### Which of the crystals of four elements has the wanted volume per atom

The aim is to find, among 9 crystals of four elements, a crystal whose volume per atom is 21.27 Å³, to within 0.40 Å³. Candidates are calculated one after the other using PBE in VASP 6.6.1.

For every candidate, the mean atomic mass is known in advance. Here it is:

| candidate | mean atomic mass (u) |
|---|---|
| NaLiFe4O6 (P-3m1) | 29 |
| Mg2SiGeN4 (P2_1) | 26 |
| ZrHfCr2N4 (P2/m) | 54 |
| Mg2Co5GeC2 (P4/mbm) | 44 |
| Mg3In3SiGe (P1) | 65 |
| Ti3Pd3Si2Ge (P-62m) | 66 |
| Be2Hg2SeS3 (P3m1) | 74 |
| ScPb2BiO6 (Imm2) | 76 |
| CuAsH2O4 (Pna2_1) | 26 |

Among crystals of four elements, a higher mean atomic mass has mostly gone with a larger volume per atom in earlier results. That is a useful guide for picking the next candidate. First up is ZrHfCr2N4, with a result of 10.30 Å³. Too low. Moving to a higher mean atomic mass, the next choice is Be2Hg2SeS3 (74 u), which yields 21.03 Å³. The result falls within the tolerance, so this crystal is the answer and no more candidates need checking.